Which of 13 crystals that contain aluminium has a formation energy of -0.527 eV/atom, within 0.070 eV/atom? To answer this, the formation energy is calculated with PBE in Quantum ESPRESSO for one candidate after another.

From earlier calculations, the volume per atom is already known for each candidate. The values are as follows.

```
candidate    structure  volume per atom (Å³)
AlSbP2             R3m                26.787
ScAl3N4          Pm-3m                 9.389
La3Al2FeO9      P4/mmm                11.223
Al10WMo           P312                15.456
AlAuO2            R-3m                11.325
Al2SbAs            R3m                26.765
AlSbO4          P3_221                16.370
AlGa3Sb2As2        R3m                26.872
Al2Ga2InSb5        R3m                31.280
GaAlN2             R3m                11.222
ScAl2N3           P3m1                11.927
Al5As3P2           R3m                22.440
Ti4AlGeC2        P-6m2                13.708
```

Earlier results for crystals that contain aluminium show that those with a larger volume per atom mostly have a higher formation energy. This guides the choice of candidates.

The first candidate is AlGa3Sb2As2, and its formation energy comes out at -0.232 eV/atom.

This is too high, so the next candidate has a smaller volume per atom: Al5As3P2, whose volume per atom is 22.440 Å³. It gives -0.539 eV/atom.

This crystal meets the requirement, and the search ends here.